# Finding the thickness of a film with (100) faces that gives Sc3In2N5 (C2/m) a chosen mean nearest-neighbour distance

Calculations with PET-MAD-S 1.6 in UPET 0.3.1 are used to find the thickness of a film with (100) faces at which Sc3In2N5 (C2/m) has a mean nearest-neighbour distance of 2.10 Å. A deviation of up to 0.01 Å is accepted. The available settings are 4.7, 9.3, 14 and 18.6 Å, and no others can be run.

At 18.6 Å, the first value is 2.17 Å.

The first run used a setting at one end of the range, and its result was too high. Only settings on one side of it remain. The next run uses 14 Å and gives 2.15 Å.

The target is still ahead in the same direction. The next run is at 4.7 Å. It gives 2.05 Å.

The target lies between the results at 4.7 Å and 14 Å, so the next run is at 9.3 Å, between them. It gives 2.10 Å.

That lies within the tolerance around the target of 2.10 Å. The search stops here.

Below is a summary of all the runs, kept in the order in which they were done.

```
thickness (Å)  mean nearest-neighbour distance (Å)
18.6                                          2.17
14                                            2.15
4.7                                           2.05
9.3                                           2.10
```